## Selecting among films that contain aluminium by band gap

We seek, among 15 films that contain aluminium, a crystal whose band gap is 3.03 eV, to within 0.10 eV. Candidates are calculated one after another with PBEsol in VASP. For each candidate, the mean nearest-neighbour distance is already known from previous calculations. The table below shows these values.

| candidate | crystal structure | film | mean nearest-neighbour distance (Å) |
|---|---|---|---|
| AlIn2Cu3O6(100) | C2/m | 15.2 Å | 1.8868 |
| Al2CuIr(10-10) | P6_3mc | 3.6 Å | 2.4170 |
| Sc3Al2N5(100) | C2/m | 13.3 Å | 2.0082 |
| Al5NiAg2(110) | Pmm2 | 11.6 Å | 2.5762 |
| Al2Ni(100) | – | 13 Å, Al at the surface | 2.4853 |
| AlCo2Pt(100) | I4/mmm | 5.5 Å | 2.5119 |
| HfTi6Al(0001) | – | 9 Å, Al at the surface | 2.7357 |
| LiAlO2(11-20) | R-3m | 8.4 Å | 1.8788 |
| ScAlTeC(11-20) | R3m | 7.6 Å | 2.1122 |
| AlGaS3(010) | Cc | 6.4 Å | 2.2343 |
| Al2GaIn2P5(010) | Cm | 7.9 Å | 2.3746 |
| Al4CuRu(100) | I422 | 5.9 Å | 2.4851 |
| Li2AlGaO4(010) | C2/m | 5.7 Å | 1.8666 |
| AlGaAu(110) | half-Heusler | 10.6 Å | 2.5924 |
| Al2Ga2SbAsP2(010) | Cm | 10.0 Å | 2.3941 |

Among films that contain aluminium, a larger mean nearest-neighbour distance has in earlier results mostly gone together with a smaller band gap. The search draws on this tendency.

A first calculation for Al5NiAg2(110) gives a band gap of 0.00 eV. This is too low, so a crystal with a smaller mean nearest-neighbour distance comes next. It is Li2AlGaO4(010), with a mean nearest-neighbour distance of 1.8666 Å, and it gives 3.06 eV. This meets the target of 3.03 eV within the tolerance. The crystal sought has been found after two runs.